Matching a required Young's modulus within crystals that contain sulfur

Which of 11 crystals that contain sulfur has a Young's modulus of 59.37 GPa, within 2.00 GPa? The Young's modulus is calculated with PET-OMat-S in UPET 0.3.1, one candidate at a time.

For each candidate, the mean nearest-neighbour distance from earlier calculations is given in the table below.

\begin{tabular}{lrr}
\hline
candidate & structure & mean nearest-neighbour distance (Å) \\
\hline
Nb2GaAsS4 & P-3m1 & 2.5162 \\
Na2S & antifluorite & 2.8440 \\
Hf2Ni3S2 & R-3m & 2.3498 \\
Mn2TeS & R-3m & 2.6023 \\
ZnCd4Te3S2 & R3m & 2.6560 \\
CdHg4S5 & I-4m2 & 2.5889 \\
TaSbS8 & P422 & 2.2415 \\
Zn4Cd4TeSeS6 & Fmm2 & 2.4605 \\
Zn2CdHgS4 & P3m1 & 2.4304 \\
Hg2SeS & I-42d & 2.6322 \\
Zn3SeS2 & P3m1 & 2.3764 \\
\hline
\end{tabular}

Among crystals that contain sulfur, those with a larger mean nearest-neighbour distance have mostly been found to have a lower Young's modulus. The choice is guided accordingly. The search is begun with CdHg4S5, for which 46.24 GPa is obtained. Too low a value calls for a smaller mean nearest-neighbour distance, and Nb2GaAsS4, with 2.5162 Å, is calculated next, yielding 42.87 GPa. With Nb2GaAsS4, the distance to the target increases, so the mean nearest-neighbour distance cannot be the only relevant quantity. The search is carried on. Since the result is too low, a smaller mean nearest-neighbour distance is required. The candidate Zn2CdHgS4 (2.4304 Å) gives 59.80 GPa. The search is ended here, since this crystal is the one sought. It was found after three runs.